## Formation energy across crystals of space group P2_1/c: locating a wanted value

Our target is a formation energy of -3.3453 eV/atom, with a tolerance of 0.1000 eV/atom, somewhere among 8 crystals of space group P2_1/c. We calculate the candidates one by one with SevenNet-l3i5 in SevenNet 0.13.0.

The table below lists the volume per atom of every candidate, as known from earlier calculations.

<table>
<tr><th>candidate</th><th>volume per atom (Å³)</th></tr>
<tr><td>Na2ZnS2</td><td>21.826</td></tr>
<tr><td>ZrO2</td><td>12.236</td></tr>
<tr><td>Na2ZnSe2</td><td>24.934</td></tr>
<tr><td>YNbO4</td><td>13.615</td></tr>
<tr><td>TiSe2O6</td><td>15.091</td></tr>
<tr><td>ZrHfO4</td><td>13.026</td></tr>
<tr><td>Na2ZnO2</td><td>13.668</td></tr>
<tr><td>Na2ZnTe2</td><td>30.663</td></tr>
</table>

Among crystals of space group P2_1/c, a larger volume per atom has mostly gone with a higher formation energy in earlier results, and the search uses this to choose the next candidate.

The first candidate is Na2ZnTe2, and its formation energy comes out as -0.7557 eV/atom.

The result is above the target. We move to a crystal with a smaller volume per atom, Na2ZnO2 at 13.668 Å³, and obtain -1.3802 eV/atom.

Too high, so we choose a smaller volume per atom. The next candidate is ZrO2 (12.236 Å³), which gives -3.3484 eV/atom.

This crystal therefore meets the target of -3.3453 eV/atom, and the search is complete after three runs.